# Controlling the mean nearest-neighbour distance of Ni4Si3Ge (P2_1) by biaxial strain in the (001) plane

Calculations with PBEsol in VASP serve to find the biaxial strain in the (001) plane that brings the mean nearest-neighbour distance of Ni4Si3Ge (P2_1) to 2.2734 Å, to within 0.0002 Å. Calculations are available only at -4.5, -3, -1.5 and 0 %, so the answer must be chosen from these settings.

In the first run, at 0 %, the value obtained is 2.2789 Å.

It is known that stretching a crystal usually moves its atoms apart. The present value is too high, so the search moves to -1.5 % and obtains 2.2733 Å.

With this result inside the tolerance, the search stops.

An interpolation between runs gives about -1.47 % as the setting for exactly 2.2734 Å.